I looked for the biaxial strain in the (001) plane at which Mg2Zn3CdO6 (Pmmm) has a density of 6.17 g/cm³, within 0.01 g/cm³. The runs used PBEsol in VASP. The calculations can only be done at -1.6, -0.8, 0, +0.8 and +1.6 %, so those are the values to pick from.

I began with a run at 0 %. It came out at 6.11 g/cm³. So far the value is too low. Since stretching a crystal usually lowers its density, the next setting should be −1.6 %. It gives 6.22 g/cm³. A straight line through the last two runs reaches the target at about −0.87 %. The nearest available setting is −0.8 %. It gave 6.17 g/cm³. This lies within the tolerance of the target. The search took three runs.

For reference, this is the full list of runs in the order they were done.

| strain (%) | density (g/cm³) |
|---|---|
| 0 | 6.11 |
| −1.6 | 6.22 |
| −0.8 | 6.17 |